At which biaxial strain in the (0001) plane would the density of TaMoSe2S2 (P3m1) come to 7.38 g/cm³, within 0.03 g/cm³? We answered this with PBE+D3(BJ) runs in GPAW. The search was limited to the settings for which runs were possible, namely -1.5, 0, +1.5 and +3 %.

A first run at 0 % gave 7.17 g/cm³.

So far the value had been too low. As stretching a crystal usually lowers its density, the search continued at -1.5 %, where the result was 7.36 g/cm³. It was within the tolerance, so the search stopped there.